# Choosing the biaxial strain in the (0001) plane that gives LaNdO3 (P3m1) its target density

Problem: at which biaxial strain in the (0001) plane does the density of LaNdO3 (P3m1) reach 6.943 g/cm³, to within 0.005 g/cm³? This is answered by calculations with SevenNet-0+D3(BJ) in SevenNet. Only -1, -0.5, 0, +0.5 and +1 % may be used as settings for the runs.

Run 1 at 0 %: 6.966 g/cm³.

So far the result is too high, and stretching a crystal usually lowers its density. This points to +0.5 %, where we obtain 6.940 g/cm³.

This falls within the tolerance, which ends the search.